# FeNi (Fmmm): setting the mean nearest-neighbour distance with the strain along [100] under uniaxial stress

At what strain along [100] under uniaxial stress does the mean nearest-neighbour distance of FeNi (Fmmm) come to 2.464 Å, within 0.001 Å? Calculations with SevenNet-0 in SevenNet answer this. The available settings are limited to -2, -1, 0, +1 and +2 %.

The first run, at 0 %, gives 2.468 Å. Our current value is too high, and stretching a crystal usually moves its atoms apart. The search therefore moves to -2 %, which gives 2.458 Å.

A linear estimate from the last two runs points to about -0.8 %. The nearest setting we can use is -1 %, and it gives 2.464 Å. The result is close enough to the target, so we are done after three runs.

Here is a summary of all the runs above, kept in the order in which they were carried out.

```
strain (%)  mean nearest-neighbour distance (Å)
0                                         2.468
-2                                        2.458
-1                                        2.464
```